# Which of the crystals of space group R3m has the wanted volume per atom

We search 9 crystals of space group R3m for a volume per atom of 19.817 Å³, within 0.800 Å³. Candidates are calculated one by one with PBE in VASP 6.6.1.

The mean atomic mass of every candidate is known in advance. It is listed below.

```
candidate	mean atomic mass (u)
GaAuSeS	94.4
KNaNb2O6	34.4
Al2BiSb	96.2
HfSi4Ge4C	59.3
Mg5Zn3S8	35.9
Hg2BiI	184.3
Si7SnC8	25.7
ZrHf4C4O	86.9
AlIn3N4	53.4
```

For crystals of space group R3m, earlier results show that a higher mean atomic mass mostly goes with a larger volume per atom. This guides the choice.

The first candidate is Hg2BiI. Its volume per atom comes out as 42.731 Å³. Since the value is too high, the next candidate has a lower mean atomic mass. That is ZrHf4C4O, with 86.9 u. Its result is 12.566 Å³. Assuming a straight line through the last two results, the target lies at a mean atomic mass of about 110.3 u. We pick Al2BiSb, whose mean atomic mass of 96.2 u is closest, and get 31.823 Å³. The value is too high. Next comes GaAuSeS, whose mean atomic mass is lower, at 94.4 u. It gives 19.286 Å³. The target was 19.817 Å³, and this crystal meets it. We stop after four runs.